### Search over biaxial strain in the (11-20) plane for the strain normal to the plane of TiSiC2 (P6_3mc)

The aim was a strain normal to the plane of 1.104 % for TiSiC2 (P6_3mc), with a tolerance of 0.100 %, reached by varying the biaxial strain in the (11-20) plane. All runs were done in VASP 6.6.1 at the PBE level. Runs were available for -1.6, -0.8, +0.8 and +1.6 %, and only for these.

A first run was made at −0.8 %. It gave 0.516 %. The result up to this point was too low, and a crystal that is stretched in a plane usually gets thinner across it. The search accordingly moved to −1.6 %, where the value was 1.095 %. With this the target of 1.104 % was met within the tolerance, and the search stopped.